This section follows a search for the biaxial strain in the (001) plane that brings the strain normal to the plane of Ge3N4 (Fd-3m) to -0.672 %, with a tolerance of 0.100 %, based on r2SCAN runs in the unnamed plane-wave code. Runs are available at -1.5, -0.75, +0.75 and +1.5 % and at no other settings, which means the setting in question can only be one of these.

At +1.5 %, the first value obtained is -1.235 %. It is known that a crystal that is stretched in a plane usually gets thinner across it. With the current value too low, this pointed the search toward -0.75 %, and the run there gave 0.628 %. From a straight line through the last two runs, the target should be reached at about +0.82 %. The next run is therefore made at +0.75 %, the nearest setting available, and gives -0.620 %. This lies within the tolerance, so the search ends here after three runs.